**Among films with (001) faces, a crystal with the wanted band gap**

This search covers 10 films with (001) faces and looks for a band gap of 5.51 eV within 0.10 eV, using PBEsol as implemented in Quantum ESPRESSO 7.5 for one candidate after another.

Before starting, it helps to have the mean nearest-neighbour distance of each candidate at hand. These values come from earlier calculations:

```
candidate     crystal structure    film  mean nearest-neighbour distance (Å)
PbSe(001)             rock salt  12.2 Å                               2.8641
Ir(001)                     fcc  17.3 Å                               2.6754
AgCl(001)             rock salt  10.9 Å                               2.6932
NbAlO4(001)                C2/m  12.3 Å                               1.8639
AlPt(001)                 P2_13   7.3 Å                               2.5241
Ru2SiGe(001)               P2_1   9.5 Å                               2.3918
Pb3SeS2(001)               Immm  19.0 Å                               2.8619
AgReO4(001)              I4_1/a   8.5 Å                               1.8594
Ba2ZrO4(001)             I4/mmm  20.2 Å                               2.2607
BeO(001)               P4_2/mnm   8.1 Å                               1.5784
```

Earlier results tell us that for films with (001) faces, the band gap is mostly smaller when the mean nearest-neighbour distance is larger. That guides the choice here.

1. For AgReO4(001), the first candidate, the band gap is 1.94 eV.
2. Too low. The next candidate is BeO(001), with a smaller mean nearest-neighbour distance of 1.5784 Å, and it gives 5.46 eV.

That is close enough to 5.51 eV, and this crystal is the one we were after.